At what biaxial strain in the (001) plane does the volume per atom of ThPt2Ge2 (P4/nmm) reach 18.84 Å³, to within 0.02 Å³? Calculations with PBEsol in the unnamed code answer the question. The calculations can only be run at a fixed set of settings, however: -1, 0, +1 and +2 %.

At 0 %, the starting point, the result is 18.69 Å³. Because stretching a crystal usually gives it more volume, a value that is too low points towards +2 %. Running that setting yields 18.98 Å³. A straight line through the last two runs reaches the target at about +1.0 %. The nearest available setting is +1 %, which gives 18.83 Å³. That lies within the tolerance, and no further runs are needed.